Which of 16 crystals that contain gallium has a volume per atom of 11.6 Å³, within 0.8 Å³? To find out, the volume per atom is calculated with PBE in the unnamed plane-wave code for one candidate at a time.

Each candidate's mean atomic mass is known beforehand and appears in the table below.

```
candidate          mean atomic mass (u)
GaAlAs2 (Pmn2_1)                   61.6
AlGaO3 (Cm)                        28.9
GaIn2Sb2P (Cm)                     95.6
YSc2GaN4 (R3m)                     38.1
Ga3SbAs2 (Imm2)                    80.1
Ga4Te5S (P1)                       94.9
Al3GaIn2N6 (P3m1)                  38.7
AlGa7As6N2 (R3m)                   62.0
AlGaSbAs (P3m1)                    73.3
AlGaO3 (R32)                       28.9
AlGaIn2N4 (Cm)                     47.8
AlGaSbN (Pmm2)                     58.1
AlGa4Sb5 (I-4m2)                   91.5
GaB5As6 (Cm)                       47.8
YSc4GaN6 (C2)                      35.2
Al5Ga3Au4 (P-42m)                  94.3
```

Within crystals that contain gallium, earlier results show the volume per atom mostly rising as the mean atomic mass does, so that a higher mean atomic mass points to a larger volume per atom. This guides the selection.

Calculated first, AlGa4Sb5 has a volume per atom of 30.0 Å³. Above the target as it is, this result calls for a crystal with a lower mean atomic mass. The choice falls on AlGaO3 (Cm), with 28.9 u, which gives 10.3 Å³. Drawing a straight line through the last two points, one expects the target at a mean atomic mass of roughly 33.0 u. The nearest remaining crystal is YSc4GaN6, with 35.2 u, which yields 11.8 Å³. The search ends here. For YSc4GaN6 the value is 11.8 Å³, close enough to 11.6 Å³, and three runs were made in all.